# Adjustment of biaxial strain in the (0001) plane to obtain a prescribed mean nearest-neighbour distance for SiC (R3m)

This section describes a search for the biaxial strain in the (0001) plane that brings the mean nearest-neighbour distance of SiC (R3m) to 1.9034 Å, with a tolerance of 0.0004 Å. All runs use PET-OMat-S in UPET 0.3.1. The available settings are limited to 0, +1.5, +3 and +4.5 %, and no runs are possible at other values.

The search is started at 0 %, where 1.8945 Å is found. Because stretching a crystal usually moves its atoms apart and the current value is too low, +3 % is chosen for the next run. It yields 1.9031 Å. The target is thereby met within the tolerance, so no further runs are made.